Which of 12 crystals of space group P-4m2 that contain tellurium has an effective hole mass of 0.143 mₑ, within 0.020 mₑ? The effective hole mass is calculated for one candidate at a time, with PBEsol in Quantum ESPRESSO 7.5. Listed below, for each candidate, is the band gap as obtained in earlier calculations.

```
candidate	band gap (eV)
AlAgTe2	0.54
Zn4Te3Se	1.07
CsKMgTe2	1.29
Mg2TeS	1.59
Zn2TeS	0.87
Be4Te3Se	1.72
Be2TeSe	1.67
Mg4Te3Se	2.11
ZnCdTe2	0.83
Cd2TeSe	0.37
CdPbTe2	0.47
MgCdTe2	1.41
```

Earlier results for crystals of space group P-4m2 that contain tellurium show that those with a larger band gap mostly have a larger effective hole mass. This was used to guide the choice of candidates. The search begins with Mg4Te3Se, which gives 0.446 mₑ. With the result too high, Mg2TeS is taken next, as its band gap of 1.59 eV is smaller. It gives 0.578 mₑ. For Mg2TeS, the value moves away from the target, which shows that the band gap is not the only factor. The search is continued nonetheless. A crystal with a smaller band gap is required, as the last value is too high. ZnCdTe2, whose band gap is 0.83 eV, yields 0.156 mₑ. The target 0.143 mₑ is thereby met, so this crystal was taken as the one looked for.